I used r2SCAN+D3(BJ) in GPAW 26.7.0 to find which of 13 crystals that contain gallium reaches a minimum direct gap of 2.5 eV. The tolerance was 0.1 eV, and each run covered one candidate. The crystal structures had been relaxed beforehand with r2SCAN, a different method from the one used here.

The candidates and their known mean atomic mass:

```
candidate,mean atomic mass (u)
Ga2O3 (R-3c),37.49
Ga2S3 (Imm2),47.13
AlGa2SbAs2 (I-4m2),73.01
AlGaInP3 (Cm),50.74
Al5Ga3N8 (Pm),28.51
Ga2Se3 (Imm2),75.27
GaN (wurtzite),41.87
CsGaCl3 (Fm-3m),61.80
AlGa2As2P (Imm2),57.87
GaIn2SbP2 (P3m1),80.51
AlGa2As3 (P3m1),65.20
AlGa5N6 (R3),38.30
Al2Ga4As3P3 (Pm),54.21
```

I went by a trend seen in earlier results for crystals that contain gallium. Those with a higher mean atomic mass mostly have a smaller minimum direct gap.

1. I started with Al5Ga3N8, which gives 3.9 eV.
2. The result is above the target. I moved to a crystal with a higher mean atomic mass, AlGaInP3 with 50.74 u. It comes out at 2.0 eV.
3. From the last two runs, a linear estimate gives a mean atomic mass of roughly 44.89 u. Ga2S3 has 47.13 u, the nearest of those left. The result is 2.1 eV.
4. Joining the last two results with a straight line, the target falls at a mean atomic mass of about 32.69 u. Of the remaining crystals, Ga2O3 is closest, at 37.49 u. It gives 3.7 eV.
5. A straight line through the last two results puts the target at a mean atomic mass of about 44.72 u. GaN comes nearest among those left, at 41.87 u. It gives 2.5 eV.

That matches the target of 2.5 eV. The search ends with this crystal, after five runs.